This search concerns H4C9N2O (C2/m). We want the strain along [100] under uniaxial stress at which its transverse strain is 0.891 %, within 0.080 %. All runs use rVV10 in the unnamed plane-wave code. You can run the calculation at -2, -1, +1 and +2 %, but at no other setting.

We start at +2 %. The result is −0.680 %. So far the result is too low. We use a known fact here: a crystal that is stretched in one direction usually shrinks across it. This points to +1 %, which gives −0.328 %. A linear estimate from the last two runs gives about −2.5 %. The nearest setting available is −2 %. There we get 0.931 %. The result is within the tolerance. The search is done.

All runs are collected in the following table, in the order in which they were made.

| strain (%) | transverse strain (%) |
|---|---|
| 2 | −0.680 |
| 1 | −0.328 |
| −2 | 0.931 |